## Determination of the thickness of a film with (010) faces that yields a target band gap in CsCN (Amm2)

This study seeks the thickness of a film with (010) faces that brings the band gap of CsCN (Amm2) to 4.99 eV, within 0.01 eV, by means of r2SCAN+D4 calculations with the unnamed plane-wave code. In the present work, only the settings 8.6, 11.5, 14.4 and 17.2 Å were accessible to calculation.

An initial calculation at 11.5 Å yields 4.91 eV. The first value is below the target, and a single point cannot show the trend. A run at 14.4 Å therefore follows, giving 4.79 eV. Reversing direction after the unfavourable step, we perform a run at 8.6 Å, which gives 5.00 eV. With this result inside the tolerance, the search is complete after three runs in total.

For reference, the complete sequence of runs is given in the following table.

```
thickness (Å),band gap (eV)
11.5,4.91
14.4,4.79
8.6,5.00
```